# Selection from crystals that contain carbon by elastic constant C12

The aim is to find, among 16 crystals that contain carbon, one with an elastic constant C12 of 133.6 GPa, within 8.0 GPa. Candidates are calculated one by one with MACE-MPA-0 in MACE.

Candidates and their formation energy, from prior calculations:

```json
[
  {"candidate": "Si7GeC8", "structure": "P3m1", "formation energy (eV/atom)": -0.18},
  {"candidate": "In2CS", "structure": "P3m1", "formation energy (eV/atom)": 0.29},
  {"candidate": "HfNbCN", "structure": "P4/mmm", "formation energy (eV/atom)": -1.20},
  {"candidate": "Zr5C2O3", "structure": "R-3m", "formation energy (eV/atom)": -1.87},
  {"candidate": "HfWGeC", "structure": "R3m", "formation energy (eV/atom)": -0.39},
  {"candidate": "LaMn2Ge2C", "structure": "P4/mmm", "formation energy (eV/atom)": -0.42},
  {"candidate": "HfMo2SiC2", "structure": "P3m1", "formation energy (eV/atom)": -0.27},
  {"candidate": "TiTa2SiC2", "structure": "P-3m1", "formation energy (eV/atom)": -0.59},
  {"candidate": "TaNb3SiC3", "structure": "P3m1", "formation energy (eV/atom)": -0.58},
  {"candidate": "Si4Ge4PbC", "structure": "R3m", "formation energy (eV/atom)": 0.37},
  {"candidate": "ZrNb2CN2", "structure": "P-3m1", "formation energy (eV/atom)": -1.09},
  {"candidate": "TiSi4C5", "structure": "R3m", "formation energy (eV/atom)": -0.20},
  {"candidate": "NbVBC", "structure": "R3m", "formation energy (eV/atom)": -0.50},
  {"candidate": "Zr2CN4", "structure": "P-3m1", "formation energy (eV/atom)": -1.07},
  {"candidate": "Si6SnC", "structure": "R3m", "formation energy (eV/atom)": 0.23},
  {"candidate": "MoC", "structure": "WC type", "formation energy (eV/atom)": -0.08}
]
```

Among crystals that contain carbon, a higher formation energy mostly goes with a lower elastic constant C12, according to earlier results. The search uses this.

The search starts with HfNbCN, which gives 249.8 GPa. Since the value is above the target, a candidate with a higher formation energy follows: Si7GeC8, at -0.18 eV/atom. Result: 130.6 GPa. This meets the target: Si7GeC8, with 130.6 GPa.